Among 12 crystals that contain aluminium, one with a minimum direct gap of 2.44 eV is sought. The tolerance is 0.08 eV. Candidates are calculated one after another with r2SCAN0 in VASP 6.6.1. The crystal structures had been relaxed with r2SCAN before these calculations.

Each candidate appears below with its known mean atomic mass.

| candidate | mean atomic mass (u) |
|---|---|
| Al6C3N2 (R-3m) | 20.54 |
| Al4SbAs2P (P-42m) | 51.31 |
| Al6Sb2AsP3 (P3m1) | 47.77 |
| Al5Sb3As2 (Imm2) | 65.00 |
| Sc4Al3N7 (R3m) | 25.63 |
| AlN (zinc blende) | 20.49 |
| InAlN2 (I-42d) | 42.45 |
| Al3AsPN (Imm2) | 33.47 |
| Al2GaInSb4 (P-4m2) | 90.69 |
| AlGa2As3 (P3m1) | 65.20 |
| AlN (WC type) | 20.49 |
| Al2GaInP4 (P-4m2) | 45.30 |

Among crystals that contain aluminium, a higher mean atomic mass mostly goes with a smaller minimum direct gap. The search uses this to pick candidates.

InAlN2 is calculated first. It gives 3.52 eV.

This is above the target. The next crystal is Al5Sb3As2, whose mean atomic mass of 65.00 u is higher. It gives 2.39 eV.

The result matches the target of 2.44 eV within the tolerance. The search ends with this crystal.